Among 10 crystals of the WC type, one with a Fermi velocity of 3.6 ×10⁵ m/s (tolerance 0.3 ×10⁵ m/s) is sought. Candidates are calculated one by one using revPBE in SIESTA. Earlier calculations give the following values of mean nearest-neighbour distance for the candidates.

| candidate | mean nearest-neighbour distance (Å) |
|---|---|
| MoP | 2.47 |
| MoC | 2.20 |
| CdAg | 3.01 |
| CdPd | 2.86 |
| TaC | 2.28 |
| ZnCd | 3.00 |
| TaP | 2.55 |
| WP | 2.48 |
| MoGe | 2.61 |
| NbP | 2.56 |

For crystals of the WC type, earlier results link a larger mean nearest-neighbour distance to a mostly higher Fermi velocity. The next candidate is chosen on that basis. Starting with CdPd, the calculated Fermi velocity is 8.1 ×10⁵ m/s. Since the result is above target, WP is chosen for its smaller mean nearest-neighbour distance of 2.48 Å. It gives 6.5 ×10⁵ m/s. Too high. Moving to a smaller mean nearest-neighbour distance, TaC (2.28 Å) is calculated and yields 3.6 ×10⁵ m/s. The value agrees with 3.6 ×10⁵ m/s within tolerance, which identifies this crystal as the one being searched for.